Our question concerns InCuO2 (R-3m): for which biaxial strain in the (0001) plane is its volume per atom equal to 14.3 Å³, within a tolerance of 0.1 Å³? We answer it by calculation, using UPET 0.3.1 with PET-OMat-S+D3(BJ). In the present case, a calculation can be run at -2, -1, 0, +1 and +2 % only.

The first run, at 0 %, gives 13.9 Å³. The value so far is too low. We know that stretching a crystal usually gives it more volume, so the next setting to try is +1 %. It gives 14.1 Å³.

Assuming a straight line through the two most recent points, we expect the target at about +2.0 %. The run at +2 %, the nearest available setting, gives 14.3 Å³. The result meets the target of 14.3 Å³ within the tolerance, and no further runs are needed.